## Finding a crystal with a given maximum zone-centre phonon frequency without LO shift among crystals that contain germanium

We look for a crystal with a maximum zone-centre phonon frequency without LO shift of 490 cm⁻¹, within 30 cm⁻¹, among 17 crystals that contain germanium. Each candidate is calculated separately with PET-OMAD-S, using UPET 0.3.1.

The table below gives the mean nearest-neighbour distance of each candidate, taken from earlier calculations.

```
candidate           mean nearest-neighbour distance (Å)
Ge11C (Cm)                                        2.294
Si7Ge (Amm2)                                      2.356
Ge8Te7S (Pmmm)                                    2.867
WSi2GeO8 (P3m1)                                   1.696
YRu2Ge2 (I4/mmm)                                  2.572
Mg2Ge (P4/nmm)                                    2.700
Sc2GeTe4 (I-4m2)                                  2.882
WMoGe2 (P2_1)                                     2.489
Ge9Sn (Cm)                                        2.472
Si2GeSn3N8 (Pm)                                   1.842
Si7GeSn2 (R3m)                                    2.397
Li13Ge5 (P-3m1)                                   2.585
SrHfCu8Ge2 (Cmmm)                                 2.524
Zr3WSi5Ge3 (P2)                                   2.640
Ta2SiGe (Pmm2)                                    2.659
Ge3Sb4 (Fd-3m)                                    2.719
Ti2GeSnS6 (P4/mmm)                                2.508
```

In earlier results for crystals that contain germanium, candidates with a larger mean nearest-neighbour distance have mostly had a lower maximum zone-centre phonon frequency without LO shift. This is used here to narrow the choice.

1. For Ge9Sn, the first candidate, the result is 276 cm⁻¹.
2. The value is below the target. The next candidate therefore has a smaller mean nearest-neighbour distance: Ge11C, at 2.294 Å, gives 577 cm⁻¹.
3. Joining the last two results with a straight line points to a mean nearest-neighbour distance of about 2.345 Å. Among those still untried, Si7Ge (2.356 Å) is nearest, and its result is 497 cm⁻¹.

Its result matches the target of 490 cm⁻¹ within the tolerance, so the search stops after three runs with this crystal.